Protocol: the biaxial strain in the (001) plane needed for a target density of CoNi2PtSi4 (Pm)

Using SevenNet 0.13.0 with SevenNet-l3i5, I determine at which biaxial strain in the (001) plane the density of CoNi2PtSi4 (Pm) is 7.787 g/cm³, to within 0.010 g/cm³. I can run the calculations only at the following settings: -2, -1, 0, +1 and +2 %.

Run 1 is at 0 %. It gives 7.835 g/cm³.

So far the value is too high. It is known that stretching a crystal usually lowers its density. I therefore choose +2 % as the next setting and obtain 7.740 g/cm³.

From a straight line through the last two results, I expect the target near +1.0 %. At +1 %, the nearest setting I can use, the result is 7.785 g/cm³.

This is close enough to 7.787 g/cm³, so no further run is needed.